**On the biaxial strain in the (0001) plane required for a chosen mean nearest-neighbour distance in KNaI2 (R-3m)**

At which biaxial strain in the (0001) plane does the mean nearest-neighbour distance of KNaI2 (R-3m) come to 3.2793 Å, within 0.0040 Å? This question is addressed by PET-MAD-S 1.6 calculations performed with UPET. The search is restricted to the discrete settings -3, -1.5, 0, +1.5 and +3 %.

The search begins at 0 %, where the value is 3.3176 Å. The present value is too high. Because stretching a crystal usually moves its atoms apart, the appropriate next setting is −1.5 %, and this yields 3.2973 Å. A linear estimate from the two latest runs gives approximately −2.8 %. Running at the nearest available setting, −3 %, yields 3.2788 Å. The result agrees with 3.2793 Å to within the tolerance, so the search ends here, after three runs in total.

All calculations are summarised in the following table, in chronological order.

```
strain (%)  mean nearest-neighbour distance (Å)
0                                        3.3176
−1.5                                     3.2973
−3                                       3.2788
```